Finding a target density of states near the Fermi level among crystals of space group P4/mmm

Starting from 15 crystals of space group P4/mmm, candidates were calculated one by one with LDA in ABINIT to find one with a density of states near the Fermi level of 0.891 states/eV per atom, within 0.030 states/eV per atom. Earlier calculations had already given the mean nearest-neighbour distance for every candidate, as shown in the following table.

```
candidate  mean nearest-neighbour distance (Å)
TiAl                                    2.7633
TaNbNi2                                 2.6469
TaNbMo2                                 2.7468
HfNbC2                                  2.2419
LiInO                                   2.1159
HfTaC2                                  2.2353
AlPt5P                                  2.5054
AgMo3                                   2.6130
TiTaC2                                  2.1648
TaAl3                                   2.7544
TiVC2                                   2.0801
GaPt5P                                  2.5009
InPt5P                                  2.5144
AgRu3                                   2.6294
TaNbRu2                                 2.6758
```

Candidates were chosen using a trend seen in earlier results for crystals of space group P4/mmm, where a larger mean nearest-neighbour distance mostly came with a higher density of states near the Fermi level. First, TaAl3 was calculated, giving 0.414 states/eV per atom. Being too low, this pointed to a crystal with a larger mean nearest-neighbour distance. The choice was TiAl, with 2.7633 Å, and it gave 0.904 states/eV per atom. This crystal met the target of 0.891 states/eV per atom and was therefore the one sought.